Target: a band gap of 1.0 eV, within 0.1 eV, among 13 crystals that contain oxygen. Candidates are calculated one at a time with PBE in ABINIT 10.8.3. Geometry relaxation was done separately, with PBEsol.

The mean atomic mass of each candidate is already known:

```json
[
  {"candidate": "YNbO4 (P2_1)", "mean atomic mass (u)": 41.0},
  {"candidate": "Ba2TaAlO6 (P4/mmm)", "mean atomic mass (u)": 57.9},
  {"candidate": "ZnSiO3 (Ibam)", "mean atomic mass (u)": 28.3},
  {"candidate": "ScInO3 (R3c)", "mean atomic mass (u)": 41.6},
  {"candidate": "SrZrAl2O6 (R32)", "mean atomic mass (u)": 32.9},
  {"candidate": "AlGaO3 (R3c)", "mean atomic mass (u)": 28.9},
  {"candidate": "LiTaO3 (R3c)", "mean atomic mass (u)": 47.2},
  {"candidate": "LiNbO3 (R3c)", "mean atomic mass (u)": 29.6},
  {"candidate": "ZrHf2TiO8 (P-42m)", "mean atomic mass (u)": 52.0},
  {"candidate": "AlGaO3 (Cm)", "mean atomic mass (u)": 28.9},
  {"candidate": "Sr6Li2SbAsO12 (R-3)", "mean atomic mass (u)": 42.2},
  {"candidate": "HfSiSn2O8 (Cmmm)", "mean atomic mass (u)": 47.7},
  {"candidate": "TaNbO5 (I4mm)", "mean atomic mass (u)": 50.6}
]
```

Among crystals that contain oxygen, a higher mean atomic mass mostly goes with a smaller band gap, according to earlier results. The search uses this. Starting with TaNbO5, the calculation gives 1.4 eV. Above target. Ba2TaAlO6, whose mean atomic mass is higher at 57.9 u, gives 1.0 eV. This is the crystal that was sought. The search ends.